**Finding the share of Pt replaced by Pd that gives CoNiPt2 (Cmmm) a target shear modulus**

The aim of this search is to find the share of Pt replaced by Pd at which the shear modulus of CoNiPt2 (Cmmm) reaches 80.4 GPa, within 0.7 GPa. Each run is a PET-OMat-S calculation in UPET 0.3.1. The set of settings for which runs can be carried out is fixed to 25, 50, 75 and 100 %.

The starting point is 25 %, and the result there is 89.7 GPa. Because the first run was made at an extreme setting and came out too high, every remaining choice lies on one side of it. The workflow therefore moves to 50 %, and this run returns 85.1 GPa. The last two results define a straight line that reaches the target at about 76 %. Since the closest setting available is 75 %, the next run uses it and gives 80.2 GPa. With this result inside the tolerance, the workflow stops, having used three runs in total.